The question here is which of 11 crystals that contain tellurium has a minimum direct gap of 2.087 eV, within 0.050 eV. The minimum direct gap is calculated with PBE+D3(BJ) in VASP, one candidate at a time. From earlier calculations, the formation energy of each candidate is already known. Here they are:

\begin{tabular}{lrr}
\hline
candidate & structure & formation energy (eV/atom) \\
\hline
Sb3AsTe5S & R3m & -0.116 \\
WTeSe & P-3m1 & -0.283 \\
W2MoTeS5 & Cm & -0.804 \\
Bi5SbTe5Se4 & P3m1 & -0.276 \\
TeO2 & Pbca & -1.098 \\
Bi3SbTe5Se & Cm & -0.222 \\
W2TeS3 & Imm2 & -0.698 \\
WTeS & P6\_3mc & -0.455 \\
GaInTe2 & P-6m2 & -0.272 \\
VReTeS3 & Pmn2\_1 & -0.721 \\
AlPTe2S2 & C2 & -0.268 \\
\hline
\end{tabular}

What helps here is that, for crystals that contain tellurium, earlier results show a higher formation energy mostly going with a smaller minimum direct gap. I picked candidates on that basis.

I started with WTeS, which gave 1.472 eV. Too low, so the search moved to a lower formation energy. The next candidate, W2TeS3 with -0.698 eV/atom, gave 0.769 eV. With W2TeS3, the result went the wrong way, which shows that the formation energy doesn't decide everything. I continued the search. Since the result is below the target, I moved to a lower formation energy and took TeO2 (-1.098 eV/atom), which gave 2.075 eV. That matches the target of 2.087 eV within the tolerance, so this is the crystal I was looking for. It took three runs to find it.